**Finding the pressure that gives WSe2 (P6_3/mmc) a target volume per atom**

The target is a volume per atom of 19.40 Å³ for WSe2 (P6_3/mmc), with a tolerance of 0.08 Å³. We vary the pressure and compute each setting with PBE+D3(BJ) in VASP 6.6.1. The setup permits runs at 0, 1.5, 3 and 6 GPa. No intermediate or further settings enter the calculation.

We begin with a run at 6 GPa. It gives 18.30 Å³. The current value is too low. Since pressure lowers the volume per atom, the search moves to 1.5 GPa, which gives 19.35 Å³. The result meets the target of 19.40 Å³ within the tolerance, so the search stops here.